We searched for the biaxial strain in the (100) plane that gave MnFe2Ni3 (Pmmm) a strain normal to the plane of 0.80 %, within 0.07 %. The calculations used PBEsol in VASP. The answer had to come from runs at -1.5, -0.75, +0.75 and +1.5 %. Those were the only settings allowed.

At -0.75 %, the first run gave 0.40 %. The current value was too low. The next step followed from the fact that a crystal that is stretched in a plane usually gets thinner across it. We chose -1.5 %. It gave 0.84 %. That fell within the tolerance. No further run was needed.